The aim is to find the pressure at which K2S (antifluorite) has a volume per atom of 34.144 Å³ within 0.400 Å³, using PBE calculations in GPAW 26.7.0. Runs are available only at 0, 2, 4, 6 and 8 GPa.

At 6 GPa, the starting point, the result is 28.002 Å³. The result so far is too low. Since pressure lowers the volume per atom, the next run uses 4 GPa, which gives 29.493 Å³. A straight line through the last two runs reaches the target at about -2.2 GPa. The nearest available setting, 0 GPa, gives 34.348 Å³. The value falls inside the tolerance, and the search ends here.